Tuning the band gap of TiSn3O8 (Immm) by strain along [100] under uniaxial stress

I sought the strain along [100] under uniaxial stress at which the band gap of TiSn3O8 (Immm) comes to 1.96 eV with a tolerance of 0.02 eV, running PBE+U calculations in VASP at several settings. The crystal structures used here had previously been relaxed with PBE. Calculations are available only at the following settings: -4.5, -3, -1.5 and 0 %.

At 0 %, the starting point, the result is 1.76 eV. I began at one end of the range of settings, and the result there was too low. All remaining candidates lie on the opposite side, so the second run uses -3 %. It gives 1.91 eV. On a linear estimate from the last two runs, the target lies at about -4.0 %. The next run was therefore at -4.5 %, which is as close as the settings allow, and it gives 1.99 eV. The search ends without a setting that satisfies the tolerance. I find the target of 1.96 eV enclosed by the results of the neighbouring settings -4.5 % and -3 %, yet both miss it by too much. The closest result is 1.99 eV, for -4.5 %. Interpolating linearly between the two, I estimate that the target would be reached at about -3.9 %.